For YSc2AlN4 (C2/m), we search for the biaxial strain in the (010) plane that brings the density to 4.72 g/cm³. A result within 0.01 g/cm³ counts as a match. The method is r2SCAN, and the program is VASP. The runs are limited to -1, 0, +1 and +2 %.

The first run is at +1 %. It gives 4.62 g/cm³. The value so far is too low. We know that stretching a crystal usually lowers its density. So the next run used 0 %. It gave 4.69 g/cm³. The last change was in the right direction. It was not enough, so we go on to -1 %. This gives 4.76 g/cm³. The settings -1 % and 0 % are neighbours. The target of 4.72 g/cm³ lies between their results. Neither result is within the tolerance. The closest one is 0 %, with 4.69 g/cm³. A straight line between the two results reaches the target at about -0.4 %.